The search is among 15 crystals with the Heusler structure. The target is a maximum zone-centre phonon frequency without LO shift of 352 cm⁻¹, within 10 cm⁻¹. Calculations are made singly, with LDA in SIESTA 5.4.2.

The table below gives the known mean atomic mass of every candidate.

```
candidate,mean atomic mass (u)
YInAu2,149.4
LiAl2Ni,29.9
Li2MgPb,61.3
MnAlRu2,71.0
TiFe2Sn,69.6
LiSc2Ru,49.5
Al2CoRh,54.0
TiNbRu2,85.7
NiAg2Sn,98.3
AlGaNi2,53.5
TiTaRu2,107.7
In2NiSn,101.8
Sc2ZnIr,86.9
YInCu2,82.7
YInAg2,104.9
```

For crystals with the Heusler structure, earlier results indicate that a higher mean atomic mass mostly goes with a lower maximum zone-centre phonon frequency without LO shift. The candidates are chosen with this in mind.

The search begins with LiAl2Ni. It gives 494 cm⁻¹. The result is too high. A higher mean atomic mass is therefore sought. MnAlRu2 is chosen (71.0 u), and it gives 357 cm⁻¹. With this crystal, the search is complete after two runs.